Candidates for a given minimum direct gap among crystals of four elements

It is to be found which of 16 crystals of four elements reaches a minimum direct gap of 0.455 eV to within 0.100 eV. For this, r2SCAN calculations in the unnamed code are run on one candidate at a time.

The formation energy of each candidate, as known from earlier calculations, is listed in the following table.

```
candidate            formation energy (eV/atom)
Y3Ga2InN6 (P3m1)                          -0.96
Lu2YAlN4 (R3m)                            -1.74
Cs2Ca2Br3Cl3 (Pmm2)                       -2.49
Sr3MgNb2O9 (P-3m1)                        -3.21
AlGa3PN3 (Cm)                             -0.59
Ba3HfTi2O9 (Cmmm)                         -3.48
Sr2NbInO6 (Fm-3m)                         -2.86
Sc3AlInN5 (R3m)                           -1.51
LiHf2BiO6 (P4/mmm)                        -2.69
ZrHfGe2O8 (C2/m)                          -2.52
Hf2NbAlO8 (I-4)                           -3.41
HfTiSn2O6 (I4mm)                          -2.54
Sr2ZrTiO6 (Amm2)                          -3.49
Sc3GaInN5 (Imm2)                          -1.29
Ca2SiGeO6 (Fm-3m)                         -2.75
MgZn4SeS4 (R3m)                           -1.09
```

The selection is guided by a trend seen in earlier results for crystals of four elements: where the formation energy is higher, the minimum direct gap is mostly smaller. A first calculation was made for Lu2YAlN4, giving 1.538 eV. The last result lies above the target, which points to a crystal with a higher formation energy. Y3Ga2InN6, at -0.96 eV/atom, produces 1.243 eV. Since the result was too high, AlGa3PN3 was chosen next for its higher formation energy of -0.59 eV/atom. A value of 0.454 eV was obtained. With 0.454 eV, AlGa3PN3 meets the target. In total, three runs were made.